## How to set the biaxial strain in the (0001) plane so that Mo4Se7S (P3m1) reaches a chosen mean nearest-neighbour distance

We want the biaxial strain in the (0001) plane at which Mo4Se7S (P3m1) has a mean nearest-neighbour distance of 2.499 Å, give or take 0.001 Å. The runs below use r2SCAN+D3(BJ) in VASP 6.6.1. Only the following settings are available for the runs: -2, -1, 0, +1 and +2 %.

Starting at 0 %, the run gives 2.506 Å. At this point the result is too high. The physics helps here: stretching a crystal usually moves its atoms apart. So -2 % is the sensible next step, and it returns 2.493 Å.

The linear estimate through the last two runs is about -1.1 %. Running the nearest setting, -1 %, gives 2.499 Å. That meets the target within the tolerance, and the search ends here.